Choosing the isotropic strain that gives InP (zinc blende) a target shortest interatomic distance

At which isotropic strain does InP (zinc blende) reach a shortest interatomic distance of 2.548 Å, within 0.002 Å? This is answered with PBE calculations in the unnamed code. Only the settings -2.14, -1.36, -1.21 and 0 % are available for calculation.

The search starts at -1.36 %, which gives 2.545 Å. The search has so far given a value that is too low. We used the fact that stretching the lattice lengthens the bonds to choose the next setting. That setting is 0 %. The result is 2.580 Å. The last two runs, joined by a straight line, point to about -1.24 %. The closest available setting, -1.21 %, gives 2.549 Å. This result matches the target of 2.548 Å within the tolerance. The search ends here, after three runs.

All runs described above are collected in the following table in chronological order.

```
strain (%)  shortest distance (Å)
-1.36                       2.545
0                           2.580
-1.21                       2.549
```